**Tuning the density of AlGa2P3 (Cmc2_1) by biaxial strain in the (100) plane**

The task is to find the biaxial strain in the (100) plane that brings the density of AlGa2P3 (Cmc2_1) to 3.549 g/cm³ within 0.006 g/cm³. To this end, calculations were performed with PBEsol in VASP. The runs are restricted to 0, +0.8, +1.6 and +2.4 %, and no other settings are available.

The initial run was made at +2.4 % and produced 3.430 g/cm³.
Because stretching a crystal usually lowers its density, a value that is too low indicates which side of the range to pursue. The run at +1.6 % was chosen on that basis and yields 3.471 g/cm³.
A straight line through the last two runs reaches the target at about +0.08 %. The nearest available setting is 0 %, which gave 3.552 g/cm³.
This value agrees with the target of 3.549 g/cm³ within the tolerance, and the search ends here.

A summary of every run described above follows, listed in the order in which the runs were completed.

| strain (%) | density (g/cm³) |
|---|---|
| 2.4 | 3.430 |
| 1.6 | 3.471 |
| 0 | 3.552 |